The aim is to find the pressure at which the lattice parameter a of MnAuC2O6 (R-3) reaches 4.7306 Å, within 0.0020 Å. This is determined by calculations with LDA in VASP. No settings other than 0, 5, 10 and 20 GPa are accessible to calculation.

The search begins at 0 GPa, where the result is 4.7426 Å. At this stage the result was too high. It is known that pressure usually shortens the lattice parameters. Accordingly, the search moved to 5 GPa, where the calculated value was 4.7359 Å. A linear estimate from the last two runs places the target near 9.0 GPa. The closest available setting is 10 GPa, which gives 4.7303 Å. As this is within the tolerance of the target value, no further runs were made. The search required three runs.